The target is a change in volume per atom of −0.845 %, within 0.200 %, among 10 point defects in crystals that contain oxygen. Each candidate is calculated separately with PET-OMAD-S+D3(BJ) in UPET. Known values of distance to the site's neighbours from earlier calculations:

```
candidate   crystal structure                      defect  mean distance to neighbours (Å)
Ba2HfPbO6              P4/mmm  Sb-doped, cell of 40 atoms                           2.0049
ZnSnO3                    R3c  Al-doped, cell of 40 atoms                           1.9502
K3TaO8                  I-42m  Rb-doped, cell of 24 atoms                           2.7458
HfTiO4                   C2/m  Zr-doped, cell of 36 atoms                           2.0554
SnO2                 I4_1/amd  Bi-doped, cell of 30 atoms                           2.1845
SiGe3O8                  Pmmm  Ga-doped, cell of 48 atoms                           1.9149
KNaTa2O6               P4/mmm   W-doped, cell of 30 atoms                           1.9317
AlAgO2               P6_3/mmc                    12.5% As                           2.0528
Ga3InCu4O8               P2/m  Sn-doped, cell of 32 atoms                           2.0894
BaSrZr2O6                Imm2                     16.7% F                           2.2281
```

Among point defects in crystals that contain oxygen, a larger distance to the site's neighbours mostly goes with a larger change in volume per atom, according to earlier results. The search uses this. First comes Sn-doped Ga3InCu4O8, which gives 2.886 %. The value is too high, so W-doped KNaTa2O6 is tried next for its smaller distance to the site's neighbours of 1.9317 Å. It gives −0.779 %. This crystal is the one looked for, found after two runs.